I searched for the strain along [001] under uniaxial stress at which the density of Mn3ZnF8 (P-42m) comes to 4.382 g/cm³, with a tolerance of 0.004 g/cm³, running SevenNet-0 in SevenNet 0.13.0. For this I'm restricted to runs at -2.4, -1.2, 0, +1.2 and +2.4 %.

My first run was at +2.4 %, which gives 4.302 g/cm³. The result so far is too low, and stretching a crystal usually lowers its density. That points to 0 %, and the run there gave 4.343 g/cm³.

From a linear estimate on the last two runs, the target should be at about -2.3 %. I went with -2.4 %, the nearest option, and it gives 4.382 g/cm³. Since this is within the tolerance, I ended the search here.

I've put every run from above into the table below, in chronological order.

| strain (%) | density (g/cm³) |
|---|---|
| 2.4 | 4.302 |
| 0 | 4.343 |
| -2.4 | 4.382 |